**PbSe (rock salt): finding the share of Pb replaced by Sn that gives a chosen volume per atom**

At what share of Pb replaced by Sn does the volume per atom of PbSe (rock salt) reach 27.4 Å³, within 0.1 Å³? Calculations with PBEsol in Quantum ESPRESSO answer this question. Calculations can be run only at the settings 0, 25, 50, 75 and 100 %.

We begin at 100 %. The result is 26.1 Å³.

With the first run at the edge of the range and its value too low, one side of the range is closed. The next run is at 50 %. Its value is 27.3 Å³.

This meets the target of 27.4 Å³ within the tolerance. The search stops after two runs.